Finding a crystal with a chosen effective hole mass among crystals of space group R3m

We search 13 crystals of space group R3m for an effective hole mass of 0.27 mₑ, within 0.02 mₑ. Each candidate needs its own calculation. These use PBEsol in VASP 6.6.1. Earlier calculations give the band gap of every candidate. These values are listed below.

<table>
<tr><th>candidate</th><th>band gap (eV)</th></tr>
<tr><td>Al4GaN5</td><td>2.8</td></tr>
<tr><td>Zn3Cd2Te4Se</td><td>0.5</td></tr>
<tr><td>CsGeBr3</td><td>0.4</td></tr>
<tr><td>YAgTeS</td><td>1.0</td></tr>
<tr><td>HfTiPb2O6</td><td>2.5</td></tr>
<tr><td>B5As4P</td><td>1.0</td></tr>
<tr><td>LiAlSe2</td><td>0.8</td></tr>
<tr><td>Al2Ga2InP5</td><td>1.1</td></tr>
<tr><td>B5SbAs4</td><td>0.6</td></tr>
<tr><td>Al5B2P7</td><td>0.9</td></tr>
<tr><td>ScB4N5</td><td>1.3</td></tr>
<tr><td>MgBe3HgS5</td><td>1.4</td></tr>
<tr><td>MgAl3GaCdO8</td><td>3.1</td></tr>
</table>

The choice is guided by earlier results for crystals of space group R3m. In those, the band gap and the effective hole mass mostly increase together. A larger band gap therefore points to a larger effective hole mass. We begin with HfTiPb2O6, which gives 0.59 mₑ. The last result is too high. We therefore try MgBe3HgS5, whose band gap of 1.4 eV is smaller. This gives 0.75 mₑ. Here the rule of thumb does not hold. The result for MgBe3HgS5 went the wrong way. The band gap is not the only thing that counts. We try further candidates. We are above the target. Next is CsGeBr3, with a smaller band gap of 0.4 eV. Its result is 0.05 mₑ. Draw a straight line through the last two points. It meets the target at a band gap of about 0.7 eV. We take B5SbAs4, with 0.6 eV, which gives 0.28 mₑ. This crystal meets the tolerance. The search ends after four runs.